The interlayer binding energy should be 0.1906 J/m², within 0.0080 J/m². Candidates: 12 sheets that contain indium, calculated in turn with PBE+D3(BJ) in GPAW 26.7.0. From earlier calculations, the layer spacing of each candidate is known:

```
candidate                             form  layer spacing (Å)
InPN2                  parallel, N over In               7.20
In2Te3             turned 180°, Te over Te              10.90
GaInTeSe     turned 180°, Se over a hollow               8.23
ScInTe2S   turned 180°, S over a deeper Te               9.35
InTe               turned 180°, Te over Te               9.64
InSe               turned 180°, Se over In               8.39
GaInS2               turned 180°, S over S               8.59
YInCl2             turned 180°, Cl over Cl               9.55
InBiPBr               parallel, Bi over Br               8.69
InS                    parallel, S over In               8.06
GaInSeS      turned 180°, Se over a hollow               8.01
AlInO3              turned 180°, O over Al               7.30
```

In earlier results for sheets that contain indium, layer spacing and interlayer binding energy mostly move in opposite directions: a larger layer spacing goes with a lower interlayer binding energy. The next candidate is chosen on that basis. The first candidate is InSe. Its interlayer binding energy comes out as 0.2934 J/m². Too high. InTe, whose layer spacing is 9.64 Å, is larger in layer spacing and gives 0.1761 J/m². A straight line through the last two results puts the target at a layer spacing of about 9.49 Å. Nearest remaining: YInCl2 (9.55 Å), which gives 0.1889 J/m². The search ends with YInCl2 at 0.1889 J/m². Target 0.1906 J/m², three runs in total.